We search 13 crystals that contain iodine for a maximum zone-centre phonon frequency without LO shift of 485.5 cm⁻¹, within 6.0 cm⁻¹, calculating one candidate at a time with rev-vdW-DF2 in VASP. For each candidate, the mean nearest-neighbour distance is already known from previous calculations:

```
candidate,structure,mean nearest-neighbour distance (Å)
GeI4,P-43m,2.55
NiI2,CdI2 type,2.72
CdI2,CdI2 type,3.01
AsI3,R-3,2.84
PbI2,CdI2 type,3.25
PI3,P6_3,2.51
MgPbI4,R-3m,2.98
SiI3,C2/m,2.43
PbI2,P6_3mc,3.25
MgI2,CdI2 type,2.93
SnI4,P-43m,2.71
Ag2PbSbI,P3m1,2.87
ZrI4,P-43m,2.69
```

Previous work on crystals that contain iodine shows that their mean nearest-neighbour distances and maximum zone-centre phonon frequencies without LO shift mostly move in opposite directions, which guides the selection.

First comes NiI2, whose maximum zone-centre phonon frequency without LO shift is 159.3 cm⁻¹.

The result is below the target. We turn to SiI3, whose mean nearest-neighbour distance is smaller at 2.43 Å, and obtain 482.3 cm⁻¹.

This crystal is therefore the one sought, and the search ends after two runs.